Question: at which biaxial strain in the (110) plane does the band gap of HfSiO4 (I4_1/amd) reach 6.900 eV, within 0.006 eV? Calculations with TASK in VASP are used to answer it. Structural relaxation was done in advance, with HSE06. The available settings are restricted to -2, -1, 0, +1 and +2 %.

Starting point: 0 %, with a result of 6.858 eV. The value is too low. With a single run the direction is unknown, so a second run follows at −1 %, giving 6.889 eV. Still short of the target, so the setting is pushed further to −2 %. Result: 6.903 eV. With this result inside the tolerance of the target, the search is complete.